## Adjusting the in-plane stress of NiGe2 (Cmce) by varying the biaxial strain in the (001) plane

We look for the biaxial strain in the (001) plane that brings the in-plane stress of NiGe2 (Cmce) to 2.1 GPa within 0.3 GPa, calculating with SevenNet-0 in SevenNet 0.13.0. We can perform runs at -2, -1, +1 and +2 %, but at no other settings.

Starting at −2 %, the result is −2.8 GPa. The present result is too low, and more stretching needs more tensile stress. This points to −1 % as the next setting. There the value comes out at −1.3 GPa.

A straight line through the last two runs reaches the target at about +1.3 %. The nearest available setting is +1 %, which gives 1.2 GPa. Assuming a straight-line dependence through the last two runs, the target would be met at about +1.7 %. At +2 %, the nearest available setting, the result is 2.3 GPa. With this the target of 2.1 GPa is met within the tolerance, and the search is complete.